## Identifying a crystal of suitable longitudinal speed of sound among crystals that contain tantalum

Which of 10 crystals that contain tantalum has a longitudinal speed of sound of 4.097 km/s, within 0.080 km/s? The longitudinal speed of sound is calculated with PET-OMAD-S in UPET for one candidate at a time. The following table gives the known mean atomic mass of every candidate.

| candidate | mean atomic mass (u) |
|---|---|
| TiTa2C3 (Immm) | 74 |
| TaCu (R-3m) | 122 |
| Hf2Ta2NbC5 (Imm2) | 87 |
| Ta6AlGeC4 (P-6m2) | 103 |
| HfTa2SiC4 (P3m1) | 77 |
| TiTaMo2 (Heusler) | 105 |
| ZrTaC2 (R-3m) | 74 |
| Ta2AlGe (Immm) | 115 |
| ZrTi2TaSi4Ge4 (C222) | 64 |
| Ti3TaSi3Ge (Pm) | 60 |

Among crystals that contain tantalum, a higher mean atomic mass mostly goes with a smaller value of longitudinal speed of sound, according to earlier results. The search makes use of this.

For HfTa2SiC4, the first candidate, the calculation gives 5.368 km/s. Too high a value calls for a higher mean atomic mass, so Ta6AlGeC4 (103 u) follows. It gives 5.262 km/s. The result lies above the target. The search therefore moves to TaCu, whose mean atomic mass is higher at 122 u, and obtains 4.143 km/s. With this result the search for a crystal matching 4.097 km/s is complete.